I need the biaxial strain in the (0001) plane at which Ga3In2N5 (R3m) has a density of 6.65 g/cm³, with a tolerance of 0.02 g/cm³. To find it I ran SevenNet-0+D3(BJ) calculations in SevenNet at several settings. I can run the calculation at -3.6, -2.4, -1.2 and 0 % and at no other setting.

At 0 % the result is 6.43 g/cm³.

It is known that stretching a crystal usually lowers its density. The value I have is too low, so I stepped to -2.4 % on the appropriate side and obtained 6.65 g/cm³. That is within tolerance, so I stopped there.